At which pressure does the lattice parameter b of YTaO4 (P2/c) reach 5.3912 Å, within 0.0090 Å? We answer this with SevenNet-l3i5 calculations in SevenNet. Only the settings 0, 2.5, 5 and 7.5 GPa can be used.

We start at 0 GPa. The result is 5.5593 Å. The last result is too high, and pressure usually shortens the lattice parameters. The next setting is 2.5 GPa. It yields 5.4857 Å. A straight line through the last two runs reaches the target at about 5.7 GPa. The nearest available setting is 5 GPa. It gives 5.4314 Å. A linear estimate from the last two runs puts the target near 6.9 GPa. We run at 7.5 GPa, the closest setting, and get 5.3864 Å. This value is within the tolerance of the target. The search took four runs in total.